I want the volume per atom of B2AsP (P3m1) to come to 13.1 Å³, within 0.1 Å³, and I search for the biaxial strain in the (0001) plane that achieves this with GFN1-xTB calculations in tblite. Runs are available at -2.4, -1.2, 0, +1.2 and +2.4 % and at no other setting.

At 0 %, the first result is 12.5 Å³. The current result is too low. I use the fact that stretching a crystal usually gives it more volume to choose the side, and run +2.4 %. The result is 13.1 Å³. This meets the target of 13.1 Å³ within the tolerance, and the search stops.